Search among point defects in crystals that contain copper for a target change in volume per atom

To find which of 14 point defects in crystals that contain copper has a change in volume per atom of 1.2 % within 0.1 %, I calculated the candidates one by one with PET-MAD-S 1.6 in UPET.

The distance to the site's neighbours of each candidate is known from earlier calculations and is listed below.

```json
[
  {"candidate": "CuAu2Sn3", "crystal structure": "P6_3/mcm", "defect": "16.7% Ag", "mean distance to neighbours (Å)": 2.812},
  {"candidate": "Cu3SbS4", "crystal structure": "I-42m", "defect": "Si-doped, cell of 32 atoms", "mean distance to neighbours (Å)": 2.168},
  {"candidate": "Al6Ni2CuPt", "crystal structure": "P3m1", "defect": "Cd-doped, cell of 30 atoms", "mean distance to neighbours (Å)": 2.582},
  {"candidate": "Co2CuS4", "crystal structure": "spinel", "defect": "6.25% P", "mean distance to neighbours (Å)": 2.243},
  {"candidate": "GaCuHg2S4", "crystal structure": "I-4", "defect": "Al-doped, cell of 32 atoms", "mean distance to neighbours (Å)": 2.318},
  {"candidate": "CuAsS", "crystal structure": "Pnma", "defect": "Ge-doped, cell of 24 atoms", "mean distance to neighbours (Å)": 2.417},
  {"candidate": "InCuPI", "crystal structure": "I2_12_12_1", "defect": "25% Pd", "mean distance to neighbours (Å)": 2.318},
  {"candidate": "Cu3AsSe4", "crystal structure": "I-42m", "defect": "Sn-doped, cell of 32 atoms", "mean distance to neighbours (Å)": 2.561},
  {"candidate": "Cu2S", "crystal structure": "P4_32_12", "defect": "12.5% P", "mean distance to neighbours (Å)": 2.262},
  {"candidate": "CuInS2", "crystal structure": "I-42d", "defect": "10% Ga", "mean distance to neighbours (Å)": 2.315},
  {"candidate": "InCuSe2", "crystal structure": "I-42d", "defect": "Al-doped, cell of 32 atoms", "mean distance to neighbours (Å)": 2.429},
  {"candidate": "CuSnPF", "crystal structure": "P4/mmm", "defect": "12.5% Ag", "mean distance to neighbours (Å)": 2.350},
  {"candidate": "Cu2SnBi", "crystal structure": "P-6m2", "defect": "Cd-doped, cell of 32 atoms", "mean distance to neighbours (Å)": 2.784},
  {"candidate": "Al3Cu3AgPt5", "crystal structure": "P2/m", "defect": "20% Au", "mean distance to neighbours (Å)": 2.768}
]
```

Earlier results for point defects in crystals that contain copper show that those with a larger distance to the site's neighbours mostly have a larger change in volume per atom. I used this to guide the choice of the next candidate.

The change in volume per atom of CuSnPF with 12.5% Ag, the first candidate, is 0.8 %. The value is below the target. Moving to a larger distance to the site's neighbours, I calculated Ge-doped CuAsS, whose distance to the site's neighbours is 2.417 Å, and found -0.2 %. Against the rule of thumb, Ge-doped CuAsS moved the result away from the target. The distance to the site's neighbours evidently does not determine the outcome alone, and the search continued. To raise the result, I turned to Sn-doped Cu3AsSe4, which has a larger distance to the site's neighbours of 2.561 Å. Its result is 1.2 %. This meets the target: Sn-doped Cu3AsSe4 has 1.2 %, and I stopped after three runs.